Question: at which pressure does the density of Ga2AsP (R3m) reach 4.87 g/cm³, within 0.01 g/cm³? Answered with LDA calculations in CP2K. Runs are limited to 0, 0.5, 1, 1.5 and 2 GPa.

Run 1 at 1.5 GPa yields 4.95 g/cm³. So far the result is too high. Because pressure raises the density, the search moves to 0.5 GPa. The result there is 4.90 g/cm³.

From a linear estimate, the target lies at about -0.10 GPa. Running the nearest setting, 0 GPa: 4.87 g/cm³. This is within the tolerance, so the search ends.